The biaxial strain in the (10-10) plane that gives TaNbC2 (P-6m2) a chosen volume per atom

Task: find the biaxial strain in the (10-10) plane at which the volume per atom of TaNbC2 (P-6m2) reaches 11.354 Å³, within 0.020 Å³. Calculations with PBEsol in VASP 6.6.1 answer this. Runs are possible only at 0, +0.75, +1.5 and +2.25 %.

Starting at +0.75 % yields 11.459 Å³.

Because stretching a crystal usually gives it more volume, a value that is too high calls for a move toward 0 %. There the result is 11.341 Å³.

Here the search ends, since the result is within the tolerance.